For TiMnBr2O2 (Pmm2), find the biaxial strain in the (001) plane that gives a density of 4.420 g/cm³, to within 0.007 g/cm³. You compute each setting with rev-vdW-DF2 in VASP 6.6.1. You can run the calculation only at -1, 0, +1 and +2 %.

You start at 0 % and obtain 4.372 g/cm³.

So far the result is too low. We know that stretching a crystal usually lowers its density. This tells us which side to search, and the next run uses −1 %, which gives 4.423 g/cm³.

That meets the target within the tolerance. The search ends here, after two runs.

Exactly 4.420 g/cm³ corresponds to about −0.94 %, interpolated between the runs.